A target density among crystals that contain aluminium

I look for a density of 4.273 g/cm³, within 0.200 g/cm³, among 9 crystals that contain aluminium. The calculations are done with PET-OMat-S in UPET, one crystal at a time. I already know the mean atomic mass of all candidates. Here it is:

\begin{tabular}{lr}
\hline
candidate & mean atomic mass (u) \\
\hline
Al3B3P2N4 (Cm) & 19.3 \\
Al5Ga2InN8 (P-42m) & 31.3 \\
Al2GaP2N (P3m1) & 33.3 \\
Al3GaIn2Sb2As4 (Cm) & 77.0 \\
TiAl2Ru3 (P-3m1) & 67.5 \\
AlIn5Sb3As3 (P3m1) & 99.3 \\
Zn2AlAgTe4 (I-42m) & 97.0 \\
AlCuPt2 (P3m1) & 120.2 \\
Al2TeS (R-3m) & 53.4 \\
\hline
\end{tabular}

Within crystals that contain aluminium, earlier results point to a trend: the mean atomic mass and the density mostly increase together. I choose the next candidate with this in mind.

My first choice is Al3B3P2N4, with a result of 2.932 g/cm³. Since the value lies below the target, I choose a crystal with a higher mean atomic mass. This is Al2GaP2N (33.3 u), which gives 3.129 g/cm³. From a linear estimate based on the last two results, the target should lie near a mean atomic mass of 114.6 u. The closest remaining candidate is AlCuPt2 (120.2 u). It gives 13.748 g/cm³. A straight line through the last two results puts the target at a mean atomic mass of about 42.7 u. Of the crystals left, Al2TeS comes nearest, at 53.4 u, and it gives 4.168 g/cm³. That meets the target 4.273 g/cm³ within the tolerance, so the search ends with this crystal.